### The biaxial strain in the (0001) plane needed for a given mean nearest-neighbour distance of W4Se7S (P3m1)

To find the biaxial strain in the (0001) plane at which W4Se7S (P3m1) has a mean nearest-neighbour distance of 2.485 Å within 0.001 Å, runs at several settings are calculated with PET-OMAD-S+D3(BJ) in UPET 0.3.1. Calculations are available only at -2, -1, 0, +1 and +2 %.

A first run at +1 % yields 2.497 Å.

The value found up to this point is too high. Stretching a crystal usually moves its atoms apart, so the search moves to −1 %, where the result is 2.485 Å.

That is close enough to the target of 2.485 Å, and the search stops here.